Among 11 crystals that contain molybdenum, a Young's modulus of 226.76 GPa (tolerance 10.00 GPa) is sought. Each candidate is calculated in turn with PBEsol using the unnamed code.

Earlier calculations give the formation energy of each candidate:

```
candidate           formation energy (eV/atom)
WMoSi3Ge (Amm2)                        -0.4105
Ti3MoN4 (Pmmm)                         -1.5327
NbNiWMo (F-43m)                         0.1083
Ta2MoN3 (P-6m2)                        -1.0204
Ti3Mo3P4C2 (P-3m1)                     -0.6862
Rh5Mo (P-62m)                          -0.1757
NbVMo2 (P4/mmm)                        -0.0888
PtIrMo6 (Pm-3)                         -0.1035
TaMoAs4 (P2/m)                         -0.4039
NbIr2Mo5 (P-4m2)                       -0.1592
NbCu6Mo (P4/mmm)                        0.2023
```

For crystals that contain molybdenum, previous results link a higher formation energy to a lower Young's modulus in most cases, which informs the next choice.

1. For PtIrMo6, the first candidate, the Young's modulus comes out as 269.66 GPa.
2. To bring the value down, NbNiWMo is taken next, with a higher formation energy of 0.1083 eV/atom. It gives 141.22 GPa.
3. Linear estimate: formation energy about -0.0328 eV/atom. Nearest remaining candidate: NbVMo2, at -0.0888 eV/atom. Result: 225.60 GPa.

This is the crystal that was looked for, after three runs.